Which of 12 crystals that contain molybdenum has a density of 14.7 g/cm³, within 0.4 g/cm³? Calculations with PBEsol in GPAW are run for one candidate at a time. The table below lists the candidates together with their mean atomic mass, which is already known.

```
candidate	structure	mean atomic mass (u)
TaW2Mo2	C2/m	148
CaMoO4	I4_1/a	33
Al6FeMo	C2/m	39
HfTaMoC3	P3m1	82
Au3Mo	Fm-3m	172
ZrMoS4	Cmmm	53
Cr2MoB12	Immm	22
W3MoN4	P-6m2	88
WMo2N3	C2/m	70
MoGe2	Pnma	80
VMoN2	P-3m1	44
Ru3Mo3P2	Pm	82
```

Among crystals that contain molybdenum, the mean atomic mass and the density mostly rise together, according to earlier results. The search uses this relation.

1. The search starts with WMo2N3, which gives 11.8 g/cm³.
2. Since the result is too low, a candidate with a higher mean atomic mass is chosen. W3MoN4 has a mean atomic mass of 88 u and gives 14.6 g/cm³.

This crystal meets the target of 14.7 g/cm³ within the tolerance. Two runs were needed in total.